We look for a crystal with a minimum direct gap of 1.22 eV, within 0.08 eV, among 13 crystals of three elements. Candidates are calculated one at a time with LDA, using GPAW.

From earlier calculations, the volume per atom is already known for each candidate. The values are as follows.

```
candidate        volume per atom (Å³)
MgGeP2 (I-42d)                   21.5
Al2GaP3 (Imm2)                   20.1
HfSnO4 (P-4m2)                   10.9
GeSnO4 (Cmmm)                    10.5
Ga5As4P (Imm2)                   21.9
SiGeP2 (P3m1)                    22.4
NaGaS2 (I-42d)                   21.9
WSiO5 (I4mm)                     14.4
Al3GaP4 (P-43m)                  20.1
Ga4As3P (P3m1)                   21.7
Cd2SeS (P-4m2)                   25.3
ZrTiO4 (I-4m2)                   12.4
Si7GeC8 (F-43m)                  10.4
```

Earlier results for crystals of three elements show that those with a larger volume per atom mostly have a smaller minimum direct gap. This guides the choice of candidates. A first calculation for Si7GeC8 gives a minimum direct gap of 1.39 eV. The result is above the target. We therefore move to a crystal with a larger volume per atom, namely ZrTiO4 (12.4 Å³), which gives 2.57 eV. Contrary to the rule of thumb, ZrTiO4 moved the result further from the target. This shows that the volume per atom is not all that matters. We continue. Since the value is too high, the next choice is SiGeP2, with a larger volume per atom of 22.4 Å³. The result is 1.01 eV. A linear estimate puts the target at a volume per atom of about 21.1 Å³. Of the remaining crystals, MgGeP2 comes closest with 21.5 Å³, and its calculation gives 1.26 eV. The result lies within the tolerance, which makes this the crystal the search set out to find.